Target: a maximum zone-centre phonon frequency without LO shift of 583.16 cm⁻¹ within 20.00 cm⁻¹, among 11 crystals of space group Cm. Each candidate was calculated individually with PET-MAD-S 1.6 using UPET. The table below lists the mean nearest-neighbour distance of each candidate as known from earlier calculations.

| candidate | mean nearest-neighbour distance (Å) |
|---|---|
| AlB6Sb3N4 | 1.825 |
| Bi2Sb2Te3Se3 | 2.879 |
| NbMoAs4 | 2.581 |
| Nb2V2CN3 | 2.066 |
| TaW3C2N2 | 2.188 |
| Ta3VSe10 | 2.410 |
| Ge2BiSbTe5 | 2.832 |
| Al6SbAs3P2 | 2.435 |
| WMoP3N | 2.047 |
| TaNbBiAs | 2.672 |
| B6AsP5 | 1.967 |

Earlier results for crystals of space group Cm show that those with a larger mean nearest-neighbour distance mostly have a lower maximum zone-centre phonon frequency without LO shift. This trend guided the choice of candidates. The first candidate is NbMoAs4, with a maximum zone-centre phonon frequency without LO shift of 278.61 cm⁻¹. To raise the result, a candidate with a smaller mean nearest-neighbour distance was selected: TaW3C2N2, with 2.188 Å. It gives 587.29 cm⁻¹. The result matches the target of 583.16 cm⁻¹ within the tolerance, so this is the crystal sought.